Target: a Fermi velocity of 11.36 ×10⁵ m/s (tolerance 0.01 ×10⁵ m/s) for MgZn (WC type), adjusted through the biaxial strain in the (0001) plane. Method: r2SCAN, the unnamed code. Within this data set, the setting takes the values -0.75, 0, +0.75 and +1.5 % only.

At 0 %, the first calculation yields 11.26 ×10⁵ m/s. Too low. With only one run, the direction is unknown, so -0.75 % was tried next. The result is 11.15 ×10⁵ m/s.

The last two results, connected by a straight line, meet the target at about +0.68 %. At +0.75 %, the closest available setting, the result is 11.36 ×10⁵ m/s. The result agrees with the target of 11.36 ×10⁵ m/s within the tolerance, so no further runs were made.

The runs are collected below in the order in which they were made.

```
strain (%)  mean Fermi velocity (×10⁵ m/s)
0                                    11.26
-0.75                                11.15
0.75                                 11.36
```